The task: among 11 crystals of space group P6/mmm, find one with a density of 3.70 g/cm³, within 0.20 g/cm³. Each candidate takes a PBE calculation in the unnamed code, run one after another. This table lists the known mean atomic mass of each candidate.

| candidate | mean atomic mass (u) |
|---|---|
| Si2Ge2P | 46.48 |
| AlGa2N2 | 38.89 |
| CsSc | 88.93 |
| Mg2SO | 24.17 |
| HCl | 18.23 |
| Ca2SiN2 | 27.25 |
| CaZn7 | 62.22 |
| TiC | 29.94 |
| Ta2SiI2 | 128.76 |
| TlO2 | 78.79 |
| KRu4 | 88.68 |

Earlier results for crystals of space group P6/mmm show that those with a higher mean atomic mass mostly have a higher density. We use this to guide the choice.

The first candidate is AlGa2N2, with a density of 3.26 g/cm³.

This lies below the target. A crystal with a higher mean atomic mass comes next, namely Si2Ge2P (46.48 u), and the result is 3.13 g/cm³.

Against the rule of thumb, Si2Ge2P took us away from the target. The mean atomic mass alone does not decide the result, so the search goes on. Since the value is too low, the next candidate has a higher mean atomic mass: CaZn7 with 62.22 u, giving 3.58 g/cm³.

This crystal meets the target within the tolerance, and the search ends after three runs.